The mean nearest-neighbour distance of SnTeSe (single layer) is to be brought to 2.837 Å, within 0.001 Å. The required biaxial strain in its plane is found by runs with rev-vdW-DF2, done in Quantum ESPRESSO. The runs are limited to 0, +1, +2 and +3 %.

The first run is made at 0 %. It gives 2.827 Å. +2 % is chosen next. The reason is that the current value is too low and stretching a crystal usually moves its atoms apart. The run at +2 % gives 2.849 Å. By a linear estimate, about +0.9 % is needed. This is rounded to +1 %. There, 2.838 Å is obtained. This lies within the tolerance of the target. The search is finished after three runs.